# Adjusting biaxial strain in the (100) plane to reach a target effective hole mass for WSeS (Cm)

I want the biaxial strain in the (100) plane that brings the effective hole mass of WSeS (Cm) to 0.71 mₑ, within 0.01 mₑ, and I find it through PBE+D3(BJ) calculations in VASP. Only the following settings can be used for a run: -1.6, -0.8, 0, +0.8 and +1.6 %.

The run at 0 % comes first and gives 0.75 mₑ. Too high so far. I need a second point to see the direction, and the run at +1.6 % gives 0.67 mₑ. A straight line through the last two runs reaches the target at about +0.80 %. The nearest available setting is +0.8 %, which gives 0.71 mₑ. That is within the tolerance, so the search stops here.